Which share of Te replaced by Se gives Bi2Sb2Te3S3 (Cm) a lattice parameter a of 14.533 Å? A result within 0.030 Å counts as a hit. Runs are made with LDA in CP2K. Settings in between cannot be run. The allowed settings are 0, 33.3, 66.7 and 100 %.

We start at 66.7 %. The result is 14.778 Å. The result is above the target. We do not yet know the direction. A second run at 33.3 % gives 14.824 Å.

The direction was wrong. We switch to the other side with 100 %. This gives 14.534 Å. This value is close enough to the target. No further runs are needed.